Which of these 12 films with (11-20) faces reaches an electron affinity of 4.9 eV, within 0.1 eV? We find out by running PBE in Quantum ESPRESSO 7.5 on one candidate after another. Earlier calculations give us the band gap of every candidate, listed below.

```
candidate          crystal structure                    film  band gap (eV)
ScInCdO4(11-20)                  R3m                   3.5 Å          1.851
Hg5Te2Se2S(11-20)                R3m                   6.8 Å          0.678
InAlN2(11-20)                   P3m1                  10.0 Å          0.968
AlInO3(11-20)                    R3c                   5.2 Å          1.504
InN(11-20)                         –  7 Å, In at the surface          0.513
HgSnPN(11-20)                   P3m1                   3.9 Å          1.259
Ga4CdAs4Se(11-20)                R3m                   8.2 Å          1.129
In3AsPN(11-20)                  P3m1                   4.0 Å          1.421
MgZn3Te2S2(11-20)               P3m1                   4.2 Å          2.757
InAlSb2(11-20)                   R3m                   6.8 Å          0.189
Li4BrCl3(11-20)                 R-3m                   7.4 Å          4.748
GaAlN2(11-20)                    R3m                   6.3 Å          1.945
```

The choice is guided by earlier results for films with (11-20) faces, in which those with a larger band gap mostly have a smaller electron affinity.

Our first calculation, for GaAlN2(11-20), gives 3.8 eV. That is too low, so next we take a crystal with a smaller band gap: InN(11-20), whose band gap is 0.513 eV. It gives 4.8 eV. So this is the crystal we wanted, and the search ends here.